Matching a wanted shear modulus across crystals that contain scandium

This workflow searches 12 crystals that contain scandium for one whose shear modulus equals 38 GPa to within 3 GPa, calculating candidates one after another with PBEsol in CP2K 2026.2. The table below lists the formation energy of each candidate, as known from earlier calculations.

```
candidate    structure  formation energy (eV/atom)
ScTlSe2           R-3m                       -1.26
ScAg         CsCl type                       -0.30
Sc2Pd2Pb        P4/mbm                       -0.78
ScAl2      cubic Laves                       -0.50
ScInO3            P3m1                       -2.50
Sc2Ti2O7         Fd-3m                       -3.29
CuScO2            R-3m                       -2.42
ScAlSb2         P4/mmm                       -0.40
CaScGeH          P-6m2                       -0.57
Sc3AlO6             R3                       -3.46
ScAuO2            R-3m                       -2.27
ScInN2            R-3m                       -0.97
```

Among crystals that contain scandium, earlier results show that those with a higher formation energy mostly have a lower shear modulus. This guides the choice of the next candidate.

The first calculation, for CaScGeH, yields 26 GPa.

Since the result lies below the target, a crystal with a lower formation energy is taken next: ScInN2, at -0.97 eV/atom, which gives 107 GPa.

With the last result too high, Sc2Pd2Pb is chosen next for its higher formation energy of -0.78 eV/atom. Its calculation gives 36 GPa.

This crystal satisfies the target within the tolerance, which ends the search after three runs.